We want to find, among 10 crystals that contain cadmium, one whose elastic constant C33 is 69.7 GPa to within 4.0 GPa. Each candidate is calculated in turn with MACE-MPA-0 in MACE.

From previous calculations we already know the mean nearest-neighbour distance of each candidate. These values are listed here.

```
candidate,mean nearest-neighbour distance (Å)
MgCd4O5 (I-4),2.11
CdFe4P4S (I4/mmm),2.22
LaCd2Ge2 (P-3m1),2.85
Cd2BiAsTe6 (P31m),2.88
CdZnS2 (R3m),2.41
Mg2ZnCdSe4 (I-42m),2.55
CdAg2Sn (P3m1),2.95
Sc3ZnGaCdO8 (R3m),2.06
NbCdSb2 (P3m1),2.79
Cd4Te2SeS (R3m),2.71
```

Since earlier results for crystals that contain cadmium show that those with a larger mean nearest-neighbour distance mostly have a lower elastic constant C33, we let the mean nearest-neighbour distance guide which candidate comes next.

1. The search begins with NbCdSb2, at 85.6 GPa.
2. Because the result is too high, we choose Cd2BiAsTe6 next, whose mean nearest-neighbour distance of 2.88 Å is larger. Its value is 21.6 GPa.
3. From a straight line through the previous two points, the target should correspond to a mean nearest-neighbour distance near 2.81 Å. LaCd2Ge2, with 2.85 Å, is the closest candidate left and comes out at 70.8 GPa.

This crystal meets the tolerance, and the search closes after three runs.